It is to be determined at which strain along [0001] under uniaxial stress the maximum zone-centre phonon frequency without LO shift of AlN (wurtzite) reaches 738.4 cm⁻¹, within 2.0 cm⁻¹. This is answered by calculations with PBE+D2 in Quantum ESPRESSO 7.5. The available settings are limited to -2, -1, 0, +1 and +2 %, and no runs are possible at other values.

The search is started at 0 %, where 721.7 cm⁻¹ is found. The result is too low, and one run does not show which way the setting should be changed. A second run is therefore made at −1 %, giving 731.1 cm⁻¹. A linear estimate places the target at about −1.8 %. Since −2 % is the nearest setting available, the next run is made there, with a result of 738.9 cm⁻¹. The search therefore ends, the target of 738.4 cm⁻¹ having been reached within the tolerance after three runs.